We next determine the pressure that gives La2ScRuO6 (P4/mmm) a lattice parameter a of 3.9943 Å, within 0.0020 Å, through a series of MACE-MPA-0 calculations in MACE. Runs are available at 0, 1.5, 3 and 6 GPa and at no other settings.

The first run, at 0 GPa, gives 4.0171 Å. The value so far is too high. Since pressure usually shortens the lattice parameters, the next run moved to 1.5 GPa, which gave 4.0058 Å. A straight line through the last two runs reaches the target at about 3.0 GPa. The nearest available setting is 3 GPa, which gives 3.9950 Å. This meets the target of 3.9943 Å within the tolerance, which concludes the search.

The table below lists all of the runs described above, in the order in which they were carried out.

```
pressure (GPa)	a (Å)
0	4.0171
1.5	4.0058
3	3.9950
```